## Tuning the density of Rh6Sn5B2 (P-62m) by strain along [11-20] under uniaxial stress

For Rh6Sn5B2 (P-62m) I looked for the strain along [11-20] under uniaxial stress that gives a density of 9.804 g/cm³, accepting a deviation of up to 0.005 g/cm³. The calculations were done with PBEsol in VASP 6.6.1. I can run the calculation at -0.8, 0, +0.8 and +1.6 % and at no other setting.

Starting point: +1.6 %, with a result of 9.769 g/cm³. It is known that stretching a crystal usually lowers its density. The value I have is too low, so I stepped to 0 % on the appropriate side and obtained 9.839 g/cm³. From the last two runs, a linear estimate points to about +0.80 %, so I chose +0.8 % as the nearest available setting. It gives 9.804 g/cm³. That is within tolerance, so I stopped there.